This search concerns GaInS2 (P-6m2). We want the biaxial strain in the (0001) plane at which its mean nearest-neighbour distance is 2.443 Å, within 0.002 Å. All runs use r2SCAN+rVV10 in VASP. The available settings are 0, +1.5, +3 and +4.5 %. No other values can be used.

The first run is at +4.5 %. It gives 2.475 Å. So far the result is too high. We use a known fact here: stretching a crystal usually moves its atoms apart. This points to +3 %, which gives 2.460 Å. A straight line through the last two points crosses the target near +1.3 %. The closest setting we can run is +1.5 %. It gives 2.444 Å. This lies within the tolerance. The search took three runs.